The question is which pressure gives NbC (rock salt) a maximum zone-centre phonon frequency without LO shift of 544.54 cm⁻¹, within 1.00 cm⁻¹. It was answered by calculations with PBEsol in Quantum ESPRESSO 7.5. Bear in mind that we can only look at 0, 1.5, 3 and 4.5 GPa, since those are the settings for which runs can be done here.

The first run, at 0 GPa, gives 542.63 cm⁻¹.

The first run sat at one end of the available settings and its value came out too low. That leaves only the settings on one side, so the next run uses 3 GPa, which gives 552.44 cm⁻¹.

The target lies between the results at 0 GPa and 3 GPa, so the next run is at 1.5 GPa, between the two. It gives 547.61 cm⁻¹.

Neither 0 GPa nor 1.5 GPa gives a result within the tolerance, although these two neighbours enclose the target of 544.54 cm⁻¹. A straight line between their results reaches the target near 0.6 GPa. The best available setting is 0 GPa, which gives 542.63 cm⁻¹.